**Selection from crystals of space group I4_1/amd by volume per atom**

It was to be found which of 10 crystals of space group I4_1/amd reaches a volume per atom of 11.00 Å³, within 0.70 Å³. For this, the candidates were calculated one at a time with PBE, using the unnamed plane-wave code. The following table lists the mean atomic mass of each candidate, as already known:

```
candidate  mean atomic mass (u)
TaAu2                    191.63
B2C                       11.21
Be2Hg                     72.87
InP2                      58.92
B                         10.81
In2P                      86.87
Be2P                      16.33
Ge2N                      53.09
ZnRe2                    145.93
BBr2                      56.87
```

For crystals of space group I4_1/amd, a higher mean atomic mass has been found in earlier results to go mostly with a larger volume per atom. The choice was guided by this.

First, Ge2N was calculated, with a result of 14.34 Å³. The result exceeded the target, and Be2P, whose mean atomic mass was 16.33 u, was chosen for its lower mean atomic mass. It gave 11.16 Å³. This lies within the tolerance, and the search was stopped after two runs, with this crystal as the result.